Calculations with MACE-MPA-0, run in MACE 0.3.16, are used here to find which of 10 crystals of space group P4/mmm has an elastic constant C33 of 243.3 GPa, within a tolerance of 10.0 GPa, testing one candidate at a time. For each of the candidates, the volume per atom is known from previous calculations:

| candidate | volume per atom (Å³) |
|---|---|
| La2MnAlO6 | 11.66 |
| GaAuTeSe | 23.23 |
| Ti2NiMo | 14.84 |
| Ba2TaGaO6 | 13.83 |
| NdGdV2O6 | 12.11 |
| CaIrSO2 | 15.26 |
| Ti2FeSnC | 13.64 |
| Al2CoRh | 12.60 |
| KScNb2O6 | 13.01 |
| Cd7Si | 21.91 |

For crystals of space group P4/mmm, earlier results suggest a useful rule: where the volume per atom is larger, the elastic constant C33 is mostly lower. This helps decide which candidate to try.

For GaAuTeSe, tried first, the elastic constant C33 is 108.6 GPa. This is too low, so the next candidate should have a smaller volume per atom: CaIrSO2, with 15.26 Å³. It gives 130.1 GPa. To bring the value up toward the target, we take La2MnAlO6, with a smaller volume per atom of 11.66 Å³. Its result is 238.4 GPa. That result lies within the tolerance, which makes this crystal the one being sought. The search ends after three runs.